The aim is to identify, from 14 crystals that contain titanium, a crystal whose formation energy equals -2.6989 eV/atom with a tolerance of 0.1000 eV/atom. Candidates are calculated one after another with PBEsol in SIESTA. For each candidate, the volume per atom is already available from earlier calculations and is reported below.

```
candidate           volume per atom (Å³)
Ti2GaC (P6_3/mmc)                   13.4
Ti2SO3 (Amm2)                       12.1
TiTaNbAl5 (P4/mmm)                  16.0
TiN (P6_3/mmc)                      11.0
Ti3VO8 (C2/m)                       10.2
Hf2TiVO8 (P2)                       12.4
HfTiO2 (P-6)                        11.2
ZrTiGe2 (Amm2)                      17.3
TiCdP2 (R3m)                        22.8
TiAlCN (P3m1)                       11.0
Sr2Ti2O5 (P4/mmm)                   12.8
TiTaW2Si4 (Pmm2)                    14.9
TiNbCN (R3m)                        10.3
TiWSn4 (Fdd2)                       21.2
```

The choice of candidates is guided by the observation, from earlier results for crystals that contain titanium, that a larger volume per atom tends to coincide with a higher formation energy. Ti3VO8 is calculated first and gives -3.0144 eV/atom. With the value too low, a larger volume per atom is sought, and HfTiO2 (11.2 Å³) is selected. It returns -2.8495 eV/atom. A straight line through the last two results places the target at a volume per atom of about 12.1 Å³. Of the remaining candidates, Ti2SO3 (12.1 Å³) comes closest and gives -2.6648 eV/atom. The result agrees with -2.6989 eV/atom within the tolerance, so this crystal is the one sought.